Exercise: which of 14 crystals of space group Pm-3m has a transverse speed of sound of 3.68 km/s, within 0.10 km/s? The transverse speed of sound is calculated with PBEsol in Quantum ESPRESSO 7.5, one candidate at a time.

Below, volume per atom for each candidate, taken from earlier calculations.

```
candidate  volume per atom (Å³)
Sr4S3O                    24.56
SrCa3Se4                  26.47
Ca3AsI3                   33.06
Sc3SnB                    19.45
ScPb3S4                   23.76
SrMg3O4                   11.87
Ti3CdC                    14.72
Na4IF3                    19.91
LaSc3As4                  22.32
BaMg3O4                   13.68
CaMg3O4                   10.65
Na4I3Cl                   30.68
K4ICl3                    33.93
La3ScN                    26.41
```

Earlier results for crystals of space group Pm-3m show that a larger volume per atom mostly goes with a lower transverse speed of sound. This guides the choice. Calculating SrMg3O4 first yields a transverse speed of sound of 4.76 km/s. This is too high, so a crystal with a larger volume per atom comes next: Sc3SnB, with a volume per atom of 19.45 Å³. It gives 4.04 km/s. A straight line through the last two results puts the target at a volume per atom of about 23.24 Å³. Of the crystals left, ScPb3S4 comes nearest (23.76 Å³), and it gives 2.01 km/s. Linear estimate from the last two results: a volume per atom of about 20.21 Å³. The closest remaining candidate is Na4IF3, at 19.91 Å³. It gives 2.32 km/s. Solution. To reach 3.68 km/s, the wanted crystal would need a volume per atom between 19.45 Å³ and 19.91 Å³, as follows from the results and the search rule. No untried candidate falls in this interval, and the search closes here. The closest value obtained was 4.04 km/s, for Sc3SnB.